Locating a crystal with a given ionisation energy among films with (100) faces

Here the search runs over 11 films with (100) faces, seeking an ionisation energy of 5.8 eV within 0.1 eV. We compute one candidate at a time, with HSE06@PBE in GPAW. Before these calculations, the structures were relaxed using PBEsol, which is not the method used for the values here. Earlier calculations give the following values of band gap for the candidates.

```
candidate       crystal structure    film  band gap (eV)
SiGeSn2O8(100)               Cmm2   9.6 Å          2.554
Bi2Se3(100)                  Pnma   5.8 Å          1.499
AlGa4N5(100)                  I-4   3.5 Å          1.538
Zn2CdSeS2(100)               Imm2   7.9 Å          2.904
Ga2AsP(100)                 P-4m2   5.9 Å          0.794
RbAuO2(100)                  Cmcm   4.7 Å          3.423
Rb2S3(100)                 Cmc2_1   7.4 Å          2.760
NbAlO4(100)                  C2/m  17.4 Å          5.211
SiO2(100)                P4_32_12   7.6 Å          7.568
LiGaS2(100)                Pmn2_1  13.3 Å          3.338
CaLi2SiO4(100)              I-42m  12.6 Å          5.636
```

We choose with a rule drawn from earlier results for films with (100) faces: a larger band gap mostly means a higher ionisation energy. We start with NbAlO4(100), whose ionisation energy comes out as 8.9 eV. That is too high, so next we take a crystal with a smaller band gap: Bi2Se3(100), whose band gap is 1.499 eV. It gives 5.8 eV. This result is within the tolerance of the target value, so the search stops, having needed two runs.